The change in volume per atom of point defects in crystals that contain titanium and the search for a target value

For a set of 8 point defects in crystals that contain titanium, the task is to find one with a change in volume per atom of -1.0 %, within 0.1 %. Candidates are calculated one by one with PBE+D3(BJ) in VASP.

Earlier calculations provide the distance to the site's neighbours of each candidate, as listed below.

| candidate | crystal structure | defect | mean distance to neighbours (Å) |
|---|---|---|---|
| TiMoTe2S2 | P-6m2 | 25% Nb | 2.7564 |
| LiTi3S6 | P-3m1 | Pb-doped, cell of 30 atoms | 2.6745 |
| TiMoSe4 | P-6m2 | Sc-doped, cell of 24 atoms | 2.6341 |
| TiPb2S6 | P-3m1 | Al-doped, cell of 36 atoms | 2.4414 |
| ZrTiSn2S8 | P3m1 | 4.17% P | 2.4680 |
| TiS2 | CdI2 type | 11.1% Sc, +3% biaxial strain in the (0001) plane | 2.5300 |
| TiSeS | P-3m1 | 12.5% Bi | 2.9432 |
| Ti2Se3S | P3m1 | As-doped, cell of 24 atoms | 2.5550 |

The next candidate was chosen using a trend from earlier results for point defects in crystals that contain titanium: a larger distance to the site's neighbours mostly goes with a larger change in volume per atom.

1. The first calculation, for Pb-doped LiTi3S6, gives 3.8 %.
2. The result is above the target, so we choose a crystal with a smaller distance to the site's neighbours, namely Al-doped TiPb2S6 (2.4414 Å). It gives -3.8 %.
3. A linear estimate from the last two results points to a distance to the site's neighbours of about 2.5273 Å. The closest remaining candidate is TiS2 with 11.1% Sc, with 2.5300 Å, which gives -0.4 %.
4. Too high, so a crystal with a smaller distance to the site's neighbours is tried: ZrTiSn2S8 with 4.17% P, at 2.4680 Å, which gives -1.0 %.

This crystal meets the target within the tolerance, which ended the search after four runs.